Crystals of space group R-3m: screening for a target minimum direct gap

This entry records a search among 9 crystals of space group R-3m for one with a minimum direct gap of 0.55 eV, to within 0.07 eV. Candidates are calculated one after another using rev-vdW-DF2 in CP2K. Structural relaxation was carried out separately, with PBE, before the present calculations.

The mean atomic mass is already known for every candidate and is listed below.

\begin{tabular}{lr}
\hline
candidate & mean atomic mass (u) \\
\hline
Sc3Al4InN8 & 29.35 \\
Si5GeN8 & 23.22 \\
YSc3Al4N8 & 27.73 \\
YAl4N5 & 26.69 \\
Zr3PtS8 & 60.44 \\
Cs4ZrSnI12 & 125.80 \\
SiC & 20.05 \\
Sc3Al4GaN8 & 26.54 \\
ScAl2InN4 & 33.72 \\
\hline
\end{tabular}

For crystals of space group R-3m, previous results indicate that the minimum direct gap is mostly smaller when the mean atomic mass is higher. This is used to order the candidates.

1. The search began with Sc3Al4GaN8. Its minimum direct gap came out as 1.32 eV.
2. The value lies above the target. The next calculation was for Zr3PtS8, which has a higher mean atomic mass (60.44 u), and the result was 0.66 eV.
3. The result exceeds the target. The next candidate is therefore Cs4ZrSnI12, whose mean atomic mass is higher at 125.80 u. Its result was 0.57 eV.

The result matches the target of 0.55 eV, so this is the crystal that was looked for. The search took three runs.